The task is to find, among 12 crystals that contain tungsten, one with a minimum direct gap of 1.27 eV to within 0.10 eV. Candidates are calculated one by one with LDA in GPAW. Before these calculations, the structures were relaxed with PBE.

The mean atomic mass of each candidate is already known and is listed below.

```
candidate  structure  mean atomic mass (u)
WO3           P6/mmm                 57.96
HfAg2WO6          C2                 67.41
WO3           P4/nmm                 57.96
Na2WO4        spinel                 41.97
WSiGeS6           P2                 52.99
ZnWO4           P2/c                 52.20
HfWO5           Pmm2                 63.19
AlGaWO6      P-42_1m                 41.84
Li2HfWO6          C2                 47.22
WSBr           F-43m                 98.60
InAgW2O8         I-4                 59.86
Li2WGeO6         R-3                 36.63
```

In earlier results for crystals that contain tungsten, those with a higher mean atomic mass have mostly shown a smaller minimum direct gap. The search makes use of this.

Starting with Na2WO4, one obtains 4.69 eV.

The value lies above the target, so HfAg2WO6, whose mean atomic mass of 67.41 u is higher, is calculated next, giving 1.27 eV.

The result falls within the tolerance of the target, so this is the crystal being sought.